## Finding a crystal of the required net spin moment per atom among crystals of three elements

This search goes through 13 crystals of three elements one at a time, calculating the net spin moment per atom with r2SCAN in the unnamed code, until one reaches 0.48 μB within 0.05 μB. Before these calculations, all structures were relaxed with PBEsol. The density of states near the Fermi level of each candidate is known from earlier calculations:

| candidate | DOS within 0.2 eV of the Fermi level (states/eV per atom) |
|---|---|
| TaCrN2 (Cm) | 0.488 |
| NbMnB (Fmmm) | 0.668 |
| FeCoB2 (I-4m2) | 0.313 |
| VSi4C5 (Imm2) | 0.224 |
| MnFeNi6 (Fm-3m) | 0.451 |
| Fe5Ni4Pt (P4/mmm) | 0.603 |
| Hf3CrN4 (C2/m) | 0.375 |
| TaFeGe (P-62m) | 0.655 |
| CoPd2Rh (C2/m) | 0.945 |
| ScCoH2 (Pmmm) | 0.433 |
| FeCoB (Ima2) | 0.485 |
| CoCuAg2 (P4/mmm) | 0.420 |
| Fe2Ni3Ru3 (Pmmm) | 0.785 |

Previous results suggest that, for crystals of three elements, the net spin moment per atom is mostly larger where the density of states near the Fermi level is higher. Candidates are picked with this in mind.

The first candidate is Fe2Ni3Ru3, and its net spin moment per atom comes out as 0.98 μB.

Too high. Moving to a lower density of states near the Fermi level, we try Fe5Ni4Pt (0.603 states/eV per atom), which gives 1.75 μB.

Fe5Ni4Pt does not follow the rule of thumb: its result is further from the target. Density of states near the Fermi level alone is not enough to guide the choice, and we go on. Since that is too high, VSi4C5 is run next for its lower density of states near the Fermi level (0.224 states/eV per atom). It gives 0.10 μB.

By a linear estimate the target sits at a density of states near the Fermi level of about 0.311 states/eV per atom, so the next candidate is FeCoB2, with 0.313 states/eV per atom, the nearest of those left. Result: 0.45 μB.

This crystal is the one sought, and the search ends.